Which of 13 crystals of space group Cm that contain selenium has a volume per atom of 28.53 Å³, within 0.20 Å³? The volume per atom is calculated with PBEsol in GPAW 26.7.0, one candidate at a time.

The table below lists the candidates with their mean atomic mass, which is already known.

\begin{tabular}{lr}
\hline
candidate & mean atomic mass (u) \\
\hline
CdCu2SnTeSe3 & 90.3 \\
Ge2Sb2Te3Se2 & 103.3 \\
HfTa2PbSe8 & 114.9 \\
In3SbTe3Se3 & 108.6 \\
Na4TiZn2SnSe6S2 & 58.0 \\
AlGaSe3 & 66.7 \\
Cu2GeSe3 & 72.8 \\
Sn2Pb4TeSe2S3 & 120.7 \\
ZrSn3Se2S6 & 66.5 \\
ZrTa2PbSe8 & 107.7 \\
Sn2SeS & 87.1 \\
ZnCd3Se3S & 83.9 \\
TiTa2PbSe8 & 104.1 \\
\hline
\end{tabular}

For crystals of space group Cm that contain selenium, earlier results suggest that the volume per atom tends to be larger when the mean atomic mass is higher. We let this guide the search. A calculation for Na4TiZn2SnSe6S2 comes first and yields 24.29 Å³. This is too low, so we turn to a crystal with a higher mean atomic mass: Ge2Sb2Te3Se2, with 103.3 u. It gives 27.95 Å³. From a straight line through the last two results we estimate a mean atomic mass of 110.5 u. The nearest candidate left is In3SbTe3Se3, with 108.6 u, giving 28.39 Å³. Since this crystal meets the target, the search is finished after three runs.